### Matching a wanted band gap among crystals that contain phosphorus

Which of 13 crystals that contain phosphorus has a band gap of 0.717 eV, within 0.080 eV? To answer this, the candidates are calculated one at a time with PBEsol in ABINIT.

The following table gives the mean atomic mass of every candidate. This property is known in advance.

| candidate | structure | mean atomic mass (u) |
|---|---|---|
| Al2InAuP4 | Pmm2 | 61 |
| Al2GaInSbAsP2 | Cm | 62 |
| In4B2Sb3P3 | P3m1 | 78 |
| Na2NbPO6 | R32 | 27 |
| AlIn2P3 | I-4m2 | 58 |
| P2Te2O9 | Cc | 35 |
| Al2InSbP2 | P3m1 | 59 |
| Al5GaP6 | Pm | 33 |
| GaCuPCl | I2_12_12_1 | 50 |
| AlGa6InAs2P6 | P1 | 56 |
| TaNbP2 | P-6m2 | 84 |
| Ga2AsP | I-42d | 61 |
| Al2In3P5 | I-4m2 | 55 |

For crystals that contain phosphorus, a higher mean atomic mass mostly goes with a smaller band gap. The search uses this as a guide.

Al2InAuP4 is the first candidate. Its band gap is 0.000 eV. This falls short of the target. The next crystal, GaCuPCl, has a lower mean atomic mass of 50 u. Its result is 0.693 eV. This is the crystal that was looked for. The search ends here.